# Which of the crystals that contain oxygen has the wanted volume per atom

Question: which of 10 crystals that contain oxygen has a volume per atom of 8.3 Å³, within 0.2 Å³? We calculate the volume per atom with rVV10 in the unnamed code, one candidate at a time. Each candidate with its mean atomic mass, which we already have:

| candidate | mean atomic mass (u) |
|---|---|
| TeCO (R3m) | 52 |
| MgCd2Pb3O6 (Imm2) | 81 |
| BaSnO2 (Cmc2_1) | 72 |
| MgCdPb2O4 (I4mm) | 77 |
| KCa2OsO6 (Fm-3m) | 41 |
| Ca2NbBiO6 (Pmm2) | 48 |
| Sr2HfNbO6 (P4/mmm) | 54 |
| CoH2O2 (C2/m) | 19 |
| Ge7SnO8 (Cm) | 47 |
| MgSnO2 (P4mm) | 44 |

Among crystals that contain oxygen, a higher mean atomic mass has mostly gone with a larger volume per atom in earlier results, so the search uses that.

The first crystal calculated is Ge7SnO8. Result: 17.1 Å³.

Too high. So next a crystal with a lower mean atomic mass: CoH2O2, whose mean atomic mass is 19 u. It gives 8.2 Å³.

This crystal meets the condition, and the search ends here.